Calculations with rSCAN, performed in GPAW, are used to determine the biaxial strain in the (0001) plane at which the mean nearest-neighbour distance of LaAlH6 (R-3m) equals 1.803 Å to within 0.001 Å. Calculations are available only at the following settings: -0.5, 0, +0.5 and +1 %.

The search begins at 0 %, where the result is 1.807 Å. The result up to this point is too high. Given that stretching a crystal usually moves its atoms apart, the setting −0.5 % is examined next. It gives 1.803 Å. This agrees with the target of 1.803 Å within the tolerance, and the search ends after two runs.